**Density of YInSiGeO7 (P1) versus biaxial strain in the (001) plane: search for a target value**

Runs with PBE in VASP determine at which biaxial strain in the (001) plane the density of YInSiGeO7 (P1) comes to 4.76 g/cm³, within 0.01 g/cm³. The available settings are limited to -1, 0, +1 and +2 %.

Starting at +1 %, the result is 4.66 g/cm³. As the value is too low and stretching a crystal usually lowers its density, the next run uses 0 %. The result is 4.71 g/cm³. A linear estimate from the last two runs gives about −1.0 %. The closest setting available is −1 %, which yields 4.76 g/cm³. The result is within tolerance, which ends the search after three runs.